**Finding the biaxial strain in the (100) plane that gives LiNi3Cu3Sn (Amm2) a target volume per atom**

At which biaxial strain in the (100) plane does LiNi3Cu3Sn (Amm2) attain a volume per atom of 11.52 Å³, within 0.02 Å³? LDA calculations in SIESTA address this. Within this study, simulations are restricted to -2.4, -1.6, -0.8 and 0 %.

The first run, at 0 %, gives 11.77 Å³. At this stage the result is too high. It is known that stretching a crystal usually gives it more volume. The search therefore moves to −0.8 %, which yields 11.65 Å³. A straight line through the last two runs reaches the target near −1.67 %. The nearest available setting, −1.6 %, gives 11.52 Å³. Agreement with the target of 11.52 Å³ is within the tolerance, which concludes the search after three runs.